**A crystal of the required formation energy among crystals that contain bismuth**

Using SevenNet-0 in SevenNet, we calculated the formation energy of one candidate at a time, looking among 12 crystals that contain bismuth for a value of −2.298 eV/atom within 0.080 eV/atom. From earlier calculations, the volume per atom was available for all candidates, as shown here.

| candidate | structure | volume per atom (Å³) |
|---|---|---|
| CuBiSeO | P4/nmm | 17.67 |
| InBiSeO2 | I4mm | 17.58 |
| BaLiBi | P-62m | 35.39 |
| Ba3Ca3AlBiO2 | P-4m2 | 28.67 |
| LiPb2BiO6 | P4/mmm | 15.36 |
| Sc2GaBiO6 | Cm | 12.21 |
| BiAsSe | Pnma | 26.80 |
| LaAg2BiSe2O2 | P4mm | 20.16 |
| PbBi2Te4 | I-4m2 | 37.84 |
| Bi4INO4 | C2/m | 19.65 |
| KSrHfBiO6 | P4_2/mmc | 14.75 |
| Na6BiSb | P-6m2 | 30.92 |

The choice was guided by earlier results for crystals that contain bismuth: among them, a larger volume per atom mostly came with a higher formation energy.

For the first candidate, Ba3Ca3AlBiO2, the calculation gave −1.391 eV/atom. Being too high, the result led to the choice of CuBiSeO, a crystal with a smaller volume per atom of 17.67 Å³, which yielded −0.677 eV/atom. The calculation for CuBiSeO moved the result away from the target. The rule of thumb had not held here, so volume per atom could not be the whole story, and we went on. Being too high, the result led to the choice of Sc2GaBiO6, a crystal with a smaller volume per atom of 12.21 Å³, which yielded −2.482 eV/atom. Drawing a straight line through the last two results, we estimated that the target lay at a volume per atom of about 12.77 Å³. The closest remaining candidate was KSrHfBiO6 (14.75 Å³), which gave −2.262 eV/atom. This crystal met the target within the tolerance, and the search ended after four runs.